The target is a band gap of 0.375 eV, with a tolerance of 0.070 eV, and the candidates are 10 crystals that contain zinc. Their band gap is calculated individually with PBEsol in Quantum ESPRESSO. All calculations use structures relaxed beforehand with r2SCAN.

The table below gives the known mean atomic mass of every candidate.

```
candidate	structure	mean atomic mass (u)
ZnHg2Te3	Imm2	142
Zn2Cd2HgTe5	Cm	119
Zn2GeSnO6	R3	42
ZnHg2PbTe2S2	P3m1	124
Zn2CdHgS4	Cm	72
Zn8TeSe3S4	P3m1	63
ZnPb2Te3	I4/mmm	144
Mg5ZnO6	P4/mmm	24
Zn2Cd3Te5	Imm2	111
ZnCdIN	R3m	80
```

Earlier results for crystals that contain zinc show that those with a higher mean atomic mass mostly have a smaller band gap. This guides the choice of the next candidate.

For ZnHg2PbTe2S2, the first candidate, the calculation gives 0.000 eV. The value lies below the target. Choosing a lower mean atomic mass, the next candidate is Zn2Cd3Te5 at 111 u, giving 0.677 eV. A straight line through the two latest results reaches the target at a mean atomic mass near 117 u. With 119 u, Zn2Cd2HgTe5 is the nearest remaining candidate and gives 0.346 eV. This crystal is therefore the one sought, and the search ends.